### Selenium-doped crystals screened by substitution energy

Calculations with PBEsol in Quantum ESPRESSO were made for one candidate after another, to find among 10 selenium-doped crystals one with a substitution energy of 2.89 eV within 0.10 eV. Earlier calculations had already given the change in volume per atom of every candidate. These values were as follows.

| candidate | crystal structure | defect | change in volume (%) |
|---|---|---|---|
| Pb2TeS | R-3m | Se-doped, cell of 28 atoms | 0.72 |
| Na3ClO | Pm-3m | Se-doped, cell of 40 atoms | 0.53 |
| HfSiO | P4/nmm | Se-doped, cell of 24 atoms | 9.82 |
| InAs | zinc blende | Se-doped, cell of 32 atoms | 0.72 |
| CoAsS | P2_13 | Se-doped, cell of 24 atoms | 0.45 |
| Sc2ZrAs2S2 | Pmmm | Se-doped, cell of 28 atoms | 0.78 |
| InPd5P | P4/mmm | Se-doped, cell of 28 atoms | 1.47 |
| Ti2CN | P4/mmm | Se-doped, cell of 32 atoms | 4.55 |
| GaP | zinc blende | Se-doped, cell of 32 atoms | 1.03 |
| Al4As3P | R3m | Se-doped, cell of 32 atoms | 0.53 |

Since earlier results for selenium-doped crystals had mostly paired a larger change in volume per atom with a higher substitution energy, this relation was used to pick the next candidate.

Se-doped Pb2TeS was calculated first and gave 0.03 eV. This was too low, so a crystal with a larger change in volume per atom came next: Se-doped HfSiO, with 9.82 %. It gave 3.88 eV. Since the value was above the target, the search moved to a smaller change in volume per atom with Se-doped Ti2CN, at 4.55 %, which gave 2.86 eV. The result matched the target of 2.89 eV within the tolerance, so this crystal was the one sought.